This search covers 10 crystals that contain oxygen. The aim is a longitudinal speed of sound of 5.172 km/s, within 0.100 km/s, calculated with PET-MAD-S 1.6 in UPET, one crystal after another. For guidance we list the known mean atomic mass of each candidate:

| candidate | structure | mean atomic mass (u) |
|---|---|---|
| WO3 | R-3c | 57.96 |
| Zr3GeO8 | Pmmm | 39.52 |
| TcO3 | ReO3 type | 36.25 |
| Ti2WMoO8 | Cm | 41.96 |
| KTaO3 | cubic perovskite | 53.61 |
| MoO3 | P6/mmm | 35.99 |
| ReMoO6 | P4mm | 47.27 |
| CdO | rock salt | 64.20 |
| BaMoGeO6 | P312 | 44.66 |
| WMoO4 | P2_1/c | 57.30 |

Among crystals that contain oxygen, a higher mean atomic mass mostly goes with a lower longitudinal speed of sound, according to earlier results. The search uses this to pick candidates.

The calculation for TcO3, our first pick, gives 9.231 km/s. The result lies above the target. Next is CdO, whose mean atomic mass is higher (64.20 u), and it yields 5.201 km/s. This crystal fits 5.172 km/s, so the search closes after two runs.